# Searching point defects in crystals that contain lead for a target defect formation energy

Among 9 point defects in crystals that contain lead, I look for a defect formation energy of 5.64 eV within 0.20 eV. Each candidate is calculated in turn with PBEsol in VASP.

For each candidate, earlier calculations provide the outward shift of the neighbours, which I list below.

```
candidate   crystal structure                                             defect  mean outward shift of neighbours (Å)
SnPb3Te4                Pm-3m                       Pb vacancy, cell of 31 atoms                                -0.023
Cs2CdPbF6               Fm-3m                       Cd vacancy, cell of 39 atoms                                 0.179
CdPb3Se3S                 R3m                 Pb-on-S antisite, cell of 32 atoms                                 0.094
Pb5SeS4                  R-3m   Se-on-S antisite (site 2 of 2), cell of 30 atoms                                 0.058
Si5PbC6                    Cm         Si vacancy (site 4 of 5), cell of 23 atoms                                 0.227
ZnPd6Pb                P4/mmm                Pd-on-Pb antisite, cell of 32 atoms                                -0.049
CdPb2SeS2                P3m1  Se-on-Pb antisite (next to 6 S), cell of 24 atoms                                -0.092
Pb4TeSe3                 R-3m                Se-on-Te antisite, cell of 32 atoms                                -0.091
Na2Li4HgPb             P4/mmm                Li-on-Hg antisite, cell of 32 atoms                                 0.076
```

Earlier results for point defects in crystals that contain lead show that those with a larger outward shift of the neighbours mostly have a higher defect formation energy. I use this trend to guide the choice of the next candidate.

1. The Cd vacancy in Cs2CdPbF6 is calculated first and gives 4.74 eV.
2. With the result below the target, I move to the Si vacancy in Si5PbC6, whose outward shift of the neighbours of 0.227 Å is larger. The calculation gives 5.60 eV.

I therefore take this crystal as the one I was looking for, since its result meets the target within the tolerance. In total I made two runs.